The aim of this search is to find the pressure at which the minimum direct gap of WGeO5 (I4mm) reaches 2.29 eV, within 0.01 eV. Each run is a PBEsol calculation in VASP 6.6.1. Runs are available only at the following settings: 0, 1.5, 3, 4.5 and 6 GPa.

The first run, at 0 GPa, gives 2.21 eV. The first run used the setting at one end of the available range, and its result was too low. Only settings on one side of it remain, so the next run uses 1.5 GPa, which gives 2.29 eV. This result is within the tolerance, so the search ends here.